Search among 11 chlorine-doped crystals for a maximum gap near the Fermi level of 6.485 eV, tolerance 0.100 eV. Each candidate run separately with r2SCAN+D3(BJ) in the unnamed code.

Each candidate already has a calculated distance to the site's neighbours. The values are below.

```
candidate   crystal structure                                                                defect  mean distance to neighbours (Å)
Al2O3                    R-3c                                            Cl-doped, cell of 40 atoms                            2.217
BiSb3Te6                   P1                                            Cl-doped, cell of 30 atoms                            3.217
ZrO2                   rutile                                            Cl-doped, cell of 24 atoms                            2.540
ZnS                    P6_3mc                                            Cl-doped, cell of 36 atoms                            2.525
SnS2                CdI2 type  Cl-doped, +1.6% biaxial strain in the (0001) plane, cell of 27 atoms                            2.775
MgZnCdO3                 P3m1                                            Cl-doped, cell of 36 atoms                            2.544
Zn5HgSeS5                P3m1                                            Cl-doped, cell of 48 atoms                            2.560
Bi2Se3                   R-3m                                            Cl-doped, cell of 35 atoms                            3.158
Cu2ZnSnSe4                I-4                                            Cl-doped, cell of 40 atoms                            2.593
MoSeS                   P-6m2                                            Cl-doped, cell of 24 atoms                            2.485
ZrHf2S6                 P-3m1                                            Cl-doped, cell of 36 atoms                            2.674
```

For chlorine-doped crystals, a larger distance to the site's neighbours mostly goes with a smaller maximum gap near the Fermi level. That is from earlier results. We use it to pick the next candidate. Cl-doped MoSeS first. Result: 0.761 eV. Too low a result points to a smaller distance to the site's neighbours, and Cl-doped Al2O3, at 2.217 Å, is calculated next, yielding 6.527 eV. Cl-doped Al2O3: 6.527 eV. On target. Finished.